Finding a crystal with a given mean nearest-neighbour distance among crystals that contain carbon

Target mean nearest-neighbour distance 2.123 Å, tolerance 0.020 Å, among 13 crystals that contain carbon. Calculations one candidate at a time, PBEsol in VASP 6.6.1.

Candidates with their known mean atomic mass:

\begin{tabular}{lr}
\hline
candidate & mean atomic mass (u) \\
\hline
CaC2 (R-3m) & 21.4 \\
K2CO3 (P6\_3/mcm) & 23.0 \\
Hf5TaC4 (P-3m1) & 112.1 \\
BAsC2 (Pmm2) & 27.4 \\
HfCrC (Pnma) & 80.8 \\
MgSnSeC (I2\_12\_12\_1) & 58.5 \\
TaV2C3 (P-62c) & 53.1 \\
LiAlC (half-Heusler) & 15.3 \\
Zr3Nb3C4 (P3m1) & 60.0 \\
TiTa5C6 (P-3m1) & 85.4 \\
TiSi3C4 (P-4m2) & 22.5 \\
TiTaC2 (P-4m2) & 63.2 \\
V2C (CdI2 type) & 38.0 \\
\hline
\end{tabular}

Earlier results for crystals that contain carbon show that a higher mean atomic mass mostly goes with a larger mean nearest-neighbour distance. This guides the choice of the next candidate. For Zr3Nb3C4, calculated first, the result is 2.203 Å. A lower mean atomic mass should lower the result. Candidate TaV2C3 (53.1 u) gives 2.138 Å. This crystal is the one sought. Search complete.